This workflow searches 12 crystals that contain nickel for a mean nearest-neighbour distance of 2.112 Å, accepting results within 0.009 Å. Each candidate is calculated in turn with PET-OMat-S in UPET 0.3.1. Below, the candidates are listed together with their mean atomic mass, which is known beforehand.

\begin{tabular}{lrr}
\hline
candidate & structure & mean atomic mass (u) \\
\hline
Fe2NiPd & Pmm2 & 69.2 \\
Nb2NiPt & P2/m & 109.9 \\
NiPtGe & P3m1 & 108.8 \\
Co2NiIr & P-6m2 & 92.2 \\
MnCo2Ni & Pmm2 & 57.9 \\
MgZrInNi2 & Cmmm & 69.5 \\
AlNi & P3m1 & 42.8 \\
NiCuPt & P3m1 & 105.8 \\
Al2Ni3Cu3 & R-3m & 52.6 \\
NiO & NiAs type & 37.3 \\
Ni3IrSi4 & R3 & 60.1 \\
NiCu2 & I4/mmm & 61.9 \\
\hline
\end{tabular}

The search draws on a trend seen in earlier results for crystals that contain nickel, where a higher mean atomic mass mostly comes with a larger mean nearest-neighbour distance.

1. The first candidate is NiCu2, with a calculated mean nearest-neighbour distance of 2.504 Å.
2. Since the value is too high, NiO is tried next because of its lower mean atomic mass of 37.3 u. Its result is 2.118 Å.

As this falls within the tolerance, the search ends with this crystal after two runs.